## Target band gap for MgZnTe2 (P3m1): search over biaxial strain in the (0001) plane

This search targets a band gap of 1.154 eV, within 0.010 eV, for MgZnTe2 (P3m1), varying the biaxial strain in the (0001) plane. All runs use WC in FLEUR. Prior to these calculations, the structures were relaxed with PBE. Runs can be performed at -1, 0, +1 and +2 %, and at no other setting.

Starting at +2 %, the calculation returns 0.930 eV. The first run used the extreme setting at one end of the available range, and its value was already too low. Only settings on one side of it could therefore raise the value, and the next run used 0 %, which gave 1.107 eV. A straight line through the last two runs reaches the target at about -0.5 %. The nearest available setting is -1 %, which gives 1.154 eV. The deviation from the target is within the tolerance. The search therefore ends.

For reference, the runs are tabulated below in the order in which they were made.

| strain (%) | band gap (eV) |
|---|---|
| 2 | 0.930 |
| 0 | 1.107 |
| -1 | 1.154 |